Transverse speed of sound of Ga2SbP (P-4m2) as a function of share of Sb replaced by As

The share of Sb replaced by As at which the transverse speed of sound of Ga2SbP (P-4m2) reaches 3.321 km/s, within 0.020 km/s, is sought by calculations with r2SCAN in the unnamed plane-wave code. Only the settings 0, 33.3, 66.7 and 100 % are available for runs.

The first run, at 66.7 %, gives 3.192 km/s.

This is too low, and one run does not show which way to go, so a second run is made at 100 %. It gives 3.329 km/s. With this, 3.321 km/s is reached within the tolerance, and no further setting is tried.